At what biaxial strain in the (001) plane does the density of states near the Fermi level of TiAl3 (I4/mmm) come to 0.36 states/eV per atom, within 0.01 states/eV per atom? To find out, calculations were run with LDA in VASP. Structural relaxation was done separately, with PBEsol, before the properties were calculated. Calculations are available only at the settings -3, -1.5, 0, +1.5 and +3 %.

At 0 %, the first calculation yields 0.44 states/eV per atom. Since the result is too high and its dependence on the setting is not yet known, a second calculation is made at −1.5 %, giving 0.40 states/eV per atom. A linear estimate from the last two results places the target near −3.0 %. The closest setting that can be used is −3 %, and it yields 0.37 states/eV per atom. The result falls within the tolerance, which ends the search after three runs.

The table below lists all runs described above, in the order in which they were carried out.

```
strain (%)  DOS within 0.2 eV of the Fermi level (states/eV per atom)
0                                                                0.44
−1.5                                                             0.40
−3                                                               0.37
```